The goal is an ionisation energy of 5.27 eV, within 0.10 eV. The candidates are 9 films with (100) faces. We compute them one by one using PBEsol in VASP. The table below lists the mean nearest-neighbour distance for each candidate. These values come from earlier calculations.

| candidate | crystal structure | film | mean nearest-neighbour distance (Å) |
|---|---|---|---|
| Al2Ga2P2NCl3(100) | – | 10 Å, N at the surface | 2.064 |
| Zr4As4C(100) | I4/mmm | 4.6 Å | 2.416 |
| Al2GaP2N(100) | Imm2 | 9.0 Å | 2.121 |
| HfGeO4(100) | Cmmm | 6.5 Å | 1.881 |
| AlGa4As4P(100) | Imm2 | 8.0 Å | 2.397 |
| RbO(100) | Immm | 4.2 Å | 2.069 |
| CaLi2GeO4(100) | I-42m | 12.8 Å | 1.875 |
| Sc3Ga2N5(100) | C2/m | 13.5 Å | 2.066 |
| NaNO2(100) | Imm2 | 5.3 Å | 1.552 |

For films with (100) faces, a larger mean nearest-neighbour distance mostly goes with a lower ionisation energy. That is what earlier results show. So it guides which candidate we pick. We calculate AlGa4As4P(100) first and get 5.12 eV. We fell short. So we pick RbO(100), which has a smaller mean nearest-neighbour distance of 2.069 Å. The result is 1.88 eV. That is a step back. RbO(100) moved away from the target, against the trend. So the mean nearest-neighbour distance alone does not decide it. We fell short. So we pick NaNO2(100), which has a smaller mean nearest-neighbour distance of 1.552 Å. The result is 5.31 eV. This is close enough to 5.27 eV. So this crystal is the one we wanted.